Target: an electron affinity of 3.6 eV, within 0.1 eV. Candidates: 14 films that contain selenium. Each is calculated in turn with HSE06 in VASP. Geometries were not relaxed here. They were taken from a relaxation with PBEsol.

Earlier calculations give the band gap of each candidate:

<table>
<tr><th>candidate</th><th>crystal structure</th><th>film</th><th>band gap (eV)</th></tr>
<tr><td>Ge3TeSeS(11-20)</td><td>P3m1</td><td>7.9 Å</td><td>1.110</td></tr>
<tr><td>Li2Se(111)</td><td>antifluorite</td><td>17.2 Å</td><td>4.032</td></tr>
<tr><td>Ge5Te2Se2S(010)</td><td>Cm</td><td>8.0 Å</td><td>0.897</td></tr>
<tr><td>Mg2TeSe(11-20)</td><td>–</td><td>9 Å, Se at the surface</td><td>3.524</td></tr>
<tr><td>Sn2Pb3Te3Se2(010)</td><td>Imm2</td><td>9.4 Å</td><td>0.782</td></tr>
<tr><td>Mg5SeS4(11-20)</td><td>R3m</td><td>6.0 Å</td><td>3.862</td></tr>
<tr><td>YInTeSe(11-20)</td><td>R3m</td><td>4.2 Å</td><td>2.333</td></tr>
<tr><td>Cd3Se2S(10-10)</td><td>–</td><td>11 Å, S at the surface</td><td>2.238</td></tr>
<tr><td>SnSe(110)</td><td>rock salt</td><td>4.2 Å</td><td>1.767</td></tr>
<tr><td>Zn2Hg2SeS3(11-20)</td><td>–</td><td>8 Å, Se at the surface</td><td>2.375</td></tr>
<tr><td>CdHgSeS(11-20)</td><td>–</td><td>8 Å, Se at the surface</td><td>2.225</td></tr>
<tr><td>Zn3Cd2Se2S3(11-20)</td><td>R3m</td><td>8.0 Å</td><td>3.083</td></tr>
<tr><td>Zr3Se2O4(001)</td><td>–</td><td>8 Å, Se at the surface</td><td>1.616</td></tr>
<tr><td>ZnCd3Se3S(010)</td><td>Cm</td><td>10.4 Å</td><td>2.552</td></tr>
</table>

For films that contain selenium, earlier results indicate that the electron affinity is mostly smaller where the band gap is larger. The search uses this to decide which candidate to try.

First candidate: Zn2Hg2SeS3(11-20), with 4.0 eV.

Too high. Next is a crystal with a larger band gap, Zn3Cd2Se2S3(11-20) at 3.083 eV. Result: 3.6 eV.

Zn3Cd2Se2S3(11-20) gives 3.6 eV, which meets the target. Total: two runs.